**Finding a crystal with a target electron affinity among films that contain sulfur**

We want to find, among 11 films that contain sulfur, one with an electron affinity of 4.49 eV (within 0.06 eV). Each candidate is calculated in turn using PBE in VASP. The atomic positions and cell shapes were taken from a prior PBEsol relaxation. The table below lists the band gap of each candidate, as known from earlier calculations.

```
candidate,crystal structure,film,band gap (eV)
Na3LiS4(11-20),P-6m2,10.8 Å,1.173
InAgS2(110),I-42d,8.2 Å,1.272
Cd2SeS(11-20),P3m1,6.3 Å,1.929
Hg2TeS(11-20),R3m,6.6 Å,0.789
Pb4SeS3(10-10),R-3m,6.1 Å,0.432
Al2CS(11-20),P3m1,3.4 Å,1.850
TlBiS2(11-20),R-3m,4.1 Å,1.894
InCuSeS(11-20),P3m1,8.0 Å,0.584
Mg2Si2SO5(100),–,"12 Å, S at the surface",2.545
HfSO(001),P2_13,11.3 Å,2.105
GaCuSeS(010),Cc,11.5 Å,1.100
```

Earlier results show that, for films that contain sulfur, those with a larger band gap mostly have a smaller electron affinity. The choice of candidates follows this. For the first calculation I took Al2CS(11-20). The result is 3.41 eV. Too low, so the next choice is InCuSeS(11-20), whose band gap is smaller at 0.584 eV. The result is 4.49 eV. This crystal matches the target within tolerance, which ends the search.